Mn3SnN (R-3m): finding the pressure that gives the wanted change in volume per atom

Here we look for a pressure that brings the change in volume per atom of Mn3SnN (R-3m) to -11.567 %. The tolerance is 0.500 %. The runs use PBE in VASP 6.6.1. Keep the available settings in mind. They are 4, 8, 12 and 16 GPa, and nothing in between.

At 16 GPa, the first run gives -12.916 %. Since the first setting was at the end of the list and gave a value that is too low, the remaining settings all lie on one side. We take 8 GPa. The result is -9.185 %.

From the last two runs, a linear estimate puts the target at about 13.1 GPa. We take 12 GPa, the closest available. It gives -11.315 %. Good, that is within the tolerance. No more runs are needed.